The task is to determine the isotropic strain that brings the shortest interatomic distance of BP (zinc blende) to 1.983 Å, allowing a deviation of 0.010 Å. Each run is an r2SCAN calculation in the unnamed code. Consider only -4.73, 0, +2.52 and +3.28 %, since runs at any other setting are not possible here.

A first calculation at 0 % gives 1.964 Å. With the value too low, the next setting is chosen on the side indicated by the fact that stretching the lattice lengthens the bonds. This is +3.28 %, and the result is 2.029 Å. Since the target falls between the values at 0 % and +3.28 %, we try +2.52 %, which lies in between, and obtain 2.014 Å. No available setting meets the tolerance. The target 1.983 Å falls between the results for 0 % and +2.52 %, which are adjacent settings. The closest result is 1.964 Å, at 0 %. A straight line between the two results gives about +0.96 % for the target.

The runs described above are listed below in the order in which they were made.

| strain (%) | shortest distance (Å) |
|---|---|
| 0 | 1.964 |
| 3.28 | 2.029 |
| 2.52 | 2.014 |